Which of 10 crystals that contain niobium has a formation energy of -1.483 eV/atom, within 0.090 eV/atom, is determined by calculating the formation energy for one candidate at a time with r2SCAN in VASP.

For each candidate, the mean nearest-neighbour distance has been obtained in earlier calculations. The values are as follows.

| candidate | mean nearest-neighbour distance (Å) |
|---|---|
| Ti4Nb2CN5 (P-3m1) | 2.142 |
| ZrHfNb2S8 (C2/m) | 2.495 |
| Nb2AsP (Cc) | 2.557 |
| Hf4Nb2CN5 (P-3m1) | 2.224 |
| SrLiNb2O6 (Cmmm) | 2.115 |
| TaNb5N6 (P-6) | 2.086 |
| Nb12Al2GaSn (Fm-3) | 2.635 |
| NbGaCS (R3m) | 2.242 |
| YNbZn2O6 (Cc) | 1.958 |
| TaNb5CN2 (Cm) | 2.165 |

A trend is known from earlier results for crystals that contain niobium: a larger mean nearest-neighbour distance mostly goes with a higher formation energy. It is applied here to guide the choice. For SrLiNb2O6, the first candidate, a formation energy of -2.955 eV/atom is obtained. As the last value lies below the target, ZrHfNb2S8, with a larger mean nearest-neighbour distance of 2.495 Å, follows. It yields -1.465 eV/atom. This result is close enough to -1.483 eV/atom, and the crystal is taken as the one sought. In total, two runs were made.